**Finding the share of Zr replaced by Hf that gives ZrN (rock salt) a chosen lattice parameter a**

For ZrN (rock salt), we search for the share of Zr replaced by Hf at which the lattice parameter a equals 4.581 Å within 0.003 Å. All runs use PBE in Quantum ESPRESSO 7.5. Only 0, 25, 50, 75 and 100 % are available as settings for the runs.

The first run, at 75 %, gives 4.555 Å. That is too low, and one run does not show which way to go, so we try 25 %. It gives 4.581 Å. That is close enough to the target 4.581 Å, and the search ends. It takes two runs in total.